Here the question is at which pressure the mean nearest-neighbour distance of SrCl2 (fluorite) comes to 2.995 Å (within 0.002 Å). Calculations with PBEsol in VASP provide the answer. Runs are available at 0, 0.5, 1 and 1.5 GPa and at no other settings.

The first run, at 1.5 GPa, gives 2.958 Å.

The value so far is too low. Since pressure usually brings the atoms closer together, the next run moved to 0.5 GPa, which gave 2.981 Å.

The linear estimate based on the last two runs is about -0.11 GPa. Running at 0 GPa, the nearest setting on offer, gives 2.994 Å.

This is close enough to 2.995 Å to satisfy the tolerance, and the search stops at this point.